## Which biaxial strain in the (001) plane gives the wanted volume per atom for GeSn3O8 (I-42m)

Question: at which biaxial strain in the (001) plane does the volume per atom of GeSn3O8 (I-42m) come to 10.615 Å³, within 0.030 Å³? I answer it with PET-MAD-S 1.6 calculations in UPET. My choice is limited to -2.4, -1.2, 0, +1.2 and +2.4 %.

At 0 % the result is 10.860 Å³. The value so far is too high. Since stretching a crystal usually gives it more volume, I moved to −1.2 %, which gave 10.731 Å³.

A linear estimate gives about −2.3 %. I take −2.4 %, the nearest setting, and get 10.626 Å³. This result is within the tolerance, so no further runs are needed.

I collect all runs in the table below, earliest first.

| strain (%) | volume per atom (Å³) |
|---|---|
| 0 | 10.860 |
| −1.2 | 10.731 |
| −2.4 | 10.626 |